Calculations with r2SCAN in GPAW 26.7.0 are used to find the share of N replaced by P at which AlB2N3 (I-4m2) has an effective hole mass of 0.31 mₑ, to within 0.02 mₑ. The choice is limited to 0, 16.7, 83.3 and 100 %, because runs were possible only at these settings.

We start at 0 %, which gives 0.79 mₑ.

With the first run at the limit of the range and its value too high, only the settings on the far side were left to try. 16.7 % came next and gave 0.67 mₑ.

From a straight line through the last two runs, the target should be reached near 67 %. The run at 83.3 %, the nearest available setting, gives 0.40 mₑ.

The last step was in the right direction but too short. Continuing to 100 % gives 0.31 mₑ.

This meets the target within the tolerance, which ended the search.

For reference, the runs above are listed in the table below in the order they were performed.

| share replaced (%) | hole mass (mₑ) |
|---|---|
| 0 | 0.79 |
| 16.7 | 0.67 |
| 83.3 | 0.40 |
| 100 | 0.31 |